**Selecting from crystals that contain aluminium by their minimum direct gap**

Using LDA in SIESTA 5.4.2, we calculate the minimum direct gap of 12 crystals that contain aluminium one at a time until one comes to 1.22 eV, within 0.10 eV. Before these calculations, the structures were relaxed with a different method, PBE. The mean atomic mass of each candidate is already known and is listed below.

| candidate | structure | mean atomic mass (u) |
|---|---|---|
| BaHfAl2O6 | P4/mmm | 46.58 |
| AlIn3As2P2 | Pmm2 | 72.90 |
| YAl3N4 | Cm | 28.23 |
| AlBN2 | R3m | 16.45 |
| Mg4NbAlO8 | I-4 | 24.65 |
| AlGa3InN5 | R3m | 42.10 |
| AlGa2SbAs2 | Cm | 73.01 |
| AlAs | zinc blende | 50.95 |
| Mg3Al2N4 | C2/c | 20.32 |
| AlAsO4 | P3_121 | 27.65 |
| TaAlO4 | Pbcn | 45.32 |
| Al2O3 | R-3c | 20.39 |

Previous results for crystals that contain aluminium point to a simple trend, in which those with a higher mean atomic mass mostly have a smaller minimum direct gap. The choice of candidates follows this trend.

For the first candidate, AlGa3InN5, the calculation gives 0.91 eV. Since this falls short, the next candidate should have a lower mean atomic mass. We take AlAsO4, with 27.65 u, and get 3.63 eV. To bring the result down, we choose YAl3N4, whose mean atomic mass is higher at 28.23 u. The calculation gives 3.01 eV. After three runs, the search stops without finding the crystal. The rule behind the search places its mean atomic mass between 28.23 u and 42.10 u, and no candidate left untried has a value there. The nearest we came was AlGa3InN5, with 0.91 eV.